I have 16 crystals that contain oxygen to choose from, and I want one with a band gap of 7.56 eV within 0.20 eV. I compute the band gap for one candidate at a time, with HSE06+D3(BJ) in VASP. All structures were relaxed beforehand with PBE, and I kept them fixed for the calculations reported here.

Here is the mean atomic mass of every candidate, known in advance.

```
candidate,structure,mean atomic mass (u)
InCuO2,R-3m,52.6
MgSnO2,Imma,43.8
GeO2,rutile,34.9
MgSn5O6,Cm,59.5
Mg3ZnO4,C2/m,25.3
MgPbO2,P4/nmm,65.9
SnSiO4,Pmn2_1,35.1
AlGaO3,R-3,28.9
SiGeO4,F-43m,27.5
Si2GeO6,C222,25.0
Cs6Br4O,R-3c,103.0
ZnCdGe2O6,R3,41.9
Zn2CdO3,P3m1,48.5
SiO2,P3_121,20.0
La2TeSO2,Aem2,78.2
LaBO3,P2_1/m,39.5
```

To choose the next candidate, I relied on earlier results for crystals that contain oxygen: in these, a higher mean atomic mass mostly comes with a smaller band gap.

The first calculation, for Zn2CdO3, gives 1.52 eV.

Since the result is too low, I moved to SiO2, whose mean atomic mass is lower at 20.0 u. The result is 7.43 eV.

I therefore ended the search here, since this is the crystal I set out to find.